A crystal with the wanted density of states near the Fermi level among crystals of space group P4/mmm

The question was which of 13 crystals of space group P4/mmm has a density of states near the Fermi level of 1.162 states/eV per atom, within 0.050 states/eV per atom. I calculated the density of states near the Fermi level one candidate at a time with WC in SIESTA. These calculations start from structures that had already been relaxed with PBEsol.

Each candidate's mean atomic mass was known in advance:

| candidate | mean atomic mass (u) |
|---|---|
| Co2NiRu | 69.4 |
| Al2CuRu | 54.6 |
| Fe2Ni3Pt | 80.5 |
| Sr2ZrNbO6 | 45.5 |
| Fe3Co2Pd | 65.3 |
| CoNi6Pt | 75.8 |
| FePt | 125.5 |
| TaNbRu6 | 110.0 |
| CoHgPb2O4 | 92.2 |
| Al4NiCuW2 | 74.7 |
| Ba2TiFeO6 | 47.4 |
| Ca2TiFeO6 | 28.0 |
| Sr2TiFeO6 | 37.5 |

Among crystals of space group P4/mmm, a higher mean atomic mass has mostly gone with a higher density of states near the Fermi level in earlier results. That steered which candidate I picked next.

1. I started with Al2CuRu, which gave 0.295 states/eV per atom.
2. Too low, so I picked TaNbRu6, whose mean atomic mass of 110.0 u is higher. Its result was 1.127 states/eV per atom.

This one fits, and the search ended after two runs.